**Identification of a crystal with the required Debye temperature among crystals of four elements**

The Debye temperature is calculated with PET-OMat-S+D3(BJ) in UPET 0.3.1 for one candidate at a time, until one of 12 crystals of four elements gives 448 K within 20 K. The table below lists the mean nearest-neighbour distance of every candidate, as obtained in earlier calculations.

| candidate | mean nearest-neighbour distance (Å) |
|---|---|
| AlGaCu2Te4 (I-4) | 2.5741 |
| CsRbPb2Cl6 (Pmn2_1) | 2.9546 |
| Mg5TeSeS3 (Imm2) | 2.5035 |
| ZnCdHgSe3 (P3m1) | 2.5572 |
| AlGaIn2P4 (P-4m2) | 2.4184 |
| Sc2Al2InN5 (R-3m) | 2.1456 |
| Ag2BiPS4 (C2/m) | 2.5990 |
| Cd6Te4SeS (P3) | 2.6758 |
| Sc2AlInN4 (R-3m) | 2.1905 |
| MgCd2Te2Se (P3m1) | 2.6969 |
| Cd3HgTe3S (R3m) | 2.6655 |
| Sc2Ga3InN6 (P3m1) | 2.1840 |

The choice is guided by a trend seen in earlier results for crystals of four elements: as the mean nearest-neighbour distance rises, the Debye temperature mostly falls.

A Debye temperature of 698 K is obtained for Sc2AlInN4, the first candidate. This is too high, so a crystal with a larger mean nearest-neighbour distance is taken next: Mg5TeSeS3, with 2.5035 Å. It gives 266 K. A straight line through the last two results puts the target at a mean nearest-neighbour distance of about 2.3716 Å. AlGaIn2P4 comes nearest among those left (2.4184 Å) and gives 351 K. The search is recorded as unsuccessful after three runs. The mean nearest-neighbour distance of the wanted crystal should lie between 2.1905 Å and 2.4184 Å, as inferred from the results and the rule that guided the search. Among the untried candidates, none has a mean nearest-neighbour distance in that range. Of the computed crystals, AlGaIn2P4 came closest, at 351 K.